The lattice parameter a of In3Sb2P (I4/mmm) should come to 4.092 Å, within 0.004 Å. I searched for the pressure that does this, using LDA in CP2K 2026.2. Keep in mind that the settings are limited to 0, 1, 2 and 3 GPa.

The first run, at 0 GPa, gave 4.119 Å. The value so far is too high. We know that pressure usually shortens the lattice parameters. So I tried 2 GPa next. It gives 4.081 Å. A straight line through the two latest results hits the target near 1.4 GPa. The nearest setting is 1 GPa, and there the result was 4.099 Å. Between 1 GPa and 2 GPa there is no other setting. The target of 4.092 Å is between their results, yet neither is within the tolerance. So I stop here. The closest is 1 GPa, at 4.099 Å. Interpolating gives about 1.4 GPa.

Here are all the runs, in the order I made them.

| pressure (GPa) | a (Å) |
|---|---|
| 0 | 4.119 |
| 2 | 4.081 |
| 1 | 4.099 |